**Choosing the uniaxial strain along x for a set pressure in Ru (hcp)**

The task is to find the uniaxial strain along x at which Ru (hcp) has a pressure of -3.4 GPa, within 0.6 GPa. The calculations use LDA in the unnamed code. Runs are possible only at -3, -2.5, -2, -1.5, -1, -0.5, +0.5, +1, +1.5, +2, +2.5 and +3 %.

The search begins at +2 %, which gives -6.6 GPa. So far the value is too low. It is known that stretching a crystal lowers the pressure in it. This points to -1.5 % as the next setting. The result is 5.7 GPa. The linear estimate from the last two runs is about +1.09 %. The next run uses the nearest available setting, +1 %, and gives -3.4 GPa. This is within the tolerance of the target. The search ends with three runs in total.